For NbW (CsCl type), we seek the pressure giving a maximum zone-centre phonon frequency without LO shift of 253.02 cm⁻¹, with a tolerance of 1.00 cm⁻¹, from PBE calculations carried out in GPAW. Calculations are available only at 0, 4, 8 and 16 GPa.

Starting at 0 GPa, we obtain 228.36 cm⁻¹. At the extreme setting the first result was too low, which leaves settings on one side only. The next run, at 8 GPa, gave 241.61 cm⁻¹. From the last two runs, a linear estimate puts the target at about 14.9 GPa. The closest available setting is 16 GPa, which gives 252.84 cm⁻¹. This value falls within the tolerance, and no further runs are needed.